For SiGeSn2 (Pmm2), where does the density hit 5.065 g/cm³, to within 0.008 g/cm³, as we vary the biaxial strain in the (001) plane? We find out with PBEsol in GPAW. Now, runs can be done at -0.75, 0, +0.75 and +1.5 %, but not at any other setting.

First we try 0 %. That gives 5.090 g/cm³. The value so far is too high, and since stretching a crystal usually lowers its density, the next setting to try is +1.5 %, which gives 5.010 g/cm³. A straight line through the last two runs reaches the target at about +0.47 %. The nearest setting we can use is +0.75 %, and it gives 5.049 g/cm³. So 0 % and +0.75 % sit next to each other in the list of settings, and the target, 5.065 g/cm³, falls between their results, yet neither is close enough. The best we can do is +0.75 %, which gives 5.049 g/cm³. Drawing a straight line between the two results, the target would be reached at about +0.46 %.